# Biaxial strain in the (0001) plane as a handle on the volume per atom of C (P6_3/mmc)

We look for the biaxial strain in the (0001) plane at which C (P6_3/mmc) has a volume per atom of 8.23 Å³, within 0.02 Å³, using LDA in Quantum ESPRESSO. We can run the calculations at -2.4, -1.6, -0.8 and 0 %, and at no other settings.

At 0 %, the first result is 8.52 Å³. The value so far is too high. Since stretching a crystal usually gives it more volume, the next run uses −1.6 %, which gives 8.22 Å³. The result lies within the tolerance, and the search is done after two runs. If we interpolate between the runs, 8.23 Å³ itself corresponds to about −1.547 %.